### Finding the share of Sb replaced by Bi that gives Y4Sb2S3 (P-6m2) its wanted volume per atom

Calculations with PBEsol in VASP tell us at which share of Sb replaced by Bi the volume per atom of Y4Sb2S3 (P-6m2) equals 27.23 Å³ within 0.04 Å³. Only the settings 0, 25, 50, 75 and 100 % are available for a run, and the search stays within them.

The search begins at 0 %, which gives 26.51 Å³. The search starts at the end of the available range, but the value there is too low. As a result, every remaining candidate lies on one side, and 25 % comes next. It yields 26.63 Å³. The last step goes the right way but not far enough, so we move on to 75 %. It gives 26.98 Å³. The direction is right, the step too small. At 100 %, further along, we obtain 27.22 Å³. With this value inside the tolerance, no further run is needed.